Step by step: choosing the pressure for a wanted volume per atom in Ta2Si (I4/mcm)

Our goal was a volume per atom of 15.184 Å³, within 0.050 Å³, for Ta2Si (I4/mcm). The question was which pressure gave this, and we found out by calculation with PET-OMAD-S in UPET 0.3.1. We could only run calculations at 0, 4, 8, 12 and 16 GPa, so we limited the search to these settings.

We began with a run at 0 GPa, which gave 15.814 Å³.

We were too high at this stage. Since pressure lowers the volume per atom, we moved to 8 GPa, on the side that should correct this. That run gave 15.217 Å³. Since this was close enough to the target of 15.184 Å³, no further runs were needed.